Finding a target effective hole mass among crystals that contain mercury

This part of the data set asks which of 12 crystals that contain mercury has an effective hole mass of 0.33 mₑ, within 0.02 mₑ. The effective hole mass is calculated for one candidate at a time with LDA in SIESTA.

The following table collects the minimum direct gap of the candidates, as found in earlier calculations.

| candidate | structure | minimum direct gap (eV) |
|---|---|---|
| BeHgS2 | P3m1 | 0.7 |
| Mg5HgTe3S3 | P3m1 | 0.4 |
| Cd4HgTe5 | Imm2 | 0.4 |
| Cd5HgTe6 | P3m1 | 0.4 |
| BeCd2HgSe4 | Pmm2 | 0.5 |
| Mg5Hg3SeS7 | P3m1 | 0.8 |
| Zn2HgS3 | R3m | 0.8 |
| HgPbSeS | P6_3mc | 0.7 |
| Zn5HgTe6 | P3m1 | 0.7 |
| ZnCdHgS3 | P3m1 | 0.6 |
| Zn3HgPbS5 | R3m | 1.2 |
| MgZnHgS3 | P3m1 | 1.0 |

Among crystals that contain mercury, earlier results suggest that a larger minimum direct gap mostly goes with a larger effective hole mass. The search uses this to choose the next candidate. The first candidate is BeCd2HgSe4, and its effective hole mass comes out as 0.16 mₑ. That is below the target. The next candidate therefore has a larger minimum direct gap: BeHgS2, at 0.7 eV, which gives 0.31 mₑ. The target is met by BeHgS2, with a result of 0.31 mₑ. This took two runs.